## A search for a wanted formation energy among crystals that contain aluminium

The question is which of 10 crystals that contain aluminium has a formation energy of -0.25 eV/atom, within 0.05 eV/atom. The formation energy is calculated for one candidate at a time, with r2SCAN in the unnamed plane-wave code. The table below gives the mean nearest-neighbour distance for each candidate. These values come from earlier calculations.

```
candidate	mean nearest-neighbour distance (Å)
La2AlBiO6 (Fm-3m)	2.11
Zn2AlAgSe3S (Cm)	2.37
TaAl2Ni (Heusler)	2.65
NbMnAlCo (F-43m)	2.56
Al3Si5N9O (Pbcm)	1.72
AlNi2AgTe4 (I-42m)	2.53
Al3Rh2 (P-3m1)	2.50
ZnAlCuBi2 (Pmmm)	2.74
LaAl2Sb2 (P-3m1)	2.85
AlGaAg2S4 (P3m1)	2.43
```

Among crystals that contain aluminium, a larger mean nearest-neighbour distance mostly goes with a higher formation energy. Earlier results show this. We use it to choose the next candidate. The search begins with Zn2AlAgSe3S, which gives -0.82 eV/atom. This result is too low. A crystal with a larger mean nearest-neighbour distance is tried next. That is NbMnAlCo, with a mean nearest-neighbour distance of 2.56 Å. It gives -0.27 eV/atom. This value is close enough to -0.25 eV/atom. The search is complete after two runs.